Which of 10 crystals that contain barium has a formation energy of −0.6494 eV/atom, within 0.1000 eV/atom? We calculate the formation energy with PBE in SIESTA, one candidate after another. Previous calculations already determine the volume per atom for every candidate, which the table summarises.

<table>
<tr><th>candidate</th><th>volume per atom (Å³)</th></tr>
<tr><td>BaBeS2 (P3m1)</td><td>26.42</td></tr>
<tr><td>BaSrZr2O6 (P4/mmm)</td><td>14.87</td></tr>
<tr><td>RbBaInP2 (P-4m2)</td><td>40.73</td></tr>
<tr><td>BaLaScO4 (I4mm)</td><td>15.72</td></tr>
<tr><td>BaSr2Sn3O9 (Cmmm)</td><td>14.42</td></tr>
<tr><td>BaSnS2 (R-3m)</td><td>29.65</td></tr>
<tr><td>BaAu4P2 (R-3m)</td><td>21.46</td></tr>
<tr><td>BaCaHfTiO6 (F-43m)</td><td>13.39</td></tr>
<tr><td>BaTi2PbO6 (P4/mmm)</td><td>12.81</td></tr>
<tr><td>BaLi10La (Pmmm)</td><td>26.15</td></tr>
</table>

For crystals that contain barium, earlier results link a larger volume per atom to a mostly higher formation energy, and the search relies on this link.

1. The first candidate is BaCaHfTiO6, and its formation energy comes out as −3.2669 eV/atom.
2. We continue with BaSnS2, whose volume per atom is larger at 29.65 Å³, because the last result is too low. This yields −1.3324 eV/atom.
3. This is too low, so we turn to a crystal with a larger volume per atom: RbBaInP2, with 40.73 Å³, which gives −0.4191 eV/atom.

After three runs, the search ends without a match. The results so far and the rule that guides the search place the wanted crystal at a volume per atom between 29.65 Å³ and 40.73 Å³, yet none of the untried candidates falls in this range. The closest result is that of RbBaInP2, at −0.4191 eV/atom.